For ZnPbTe2 (R-3m), the pressure was sought at which the calculated change in volume per atom equals −1.8 % within 0.2 %. All runs used LDA in SIESTA 5.4.2. Only the settings 1, 2, 3 and 4 GPa were accessible in the calculations.

Starting at 2 GPa, the calculation yields −3.2 %.

A second run at 1 GPa is needed, since the first value lies below the target and says nothing about the direction. It returns −1.7 %. The result meets the target of −1.8 % within the tolerance, which ends the search.